At which biaxial strain in the (001) plane does the density of Nb4AsP3 (C2) reach 6.60 g/cm³, within 0.01 g/cm³? This question is answered by calculations with r2SCAN in VASP. Each run must use one of the following settings: 0, +0.8, +1.6 and +2.4 %.

At 0 %, the calculation yields 6.86 g/cm³. The value obtained so far is too high. Since stretching a crystal usually lowers its density, the next run uses +1.6 %, which gives 6.69 g/cm³.

A linear estimate from the last two runs places the target near +2.45 %. We therefore run at +2.4 %, the closest setting available, and obtain 6.61 g/cm³. The result falls within the tolerance, and the search stops after three runs.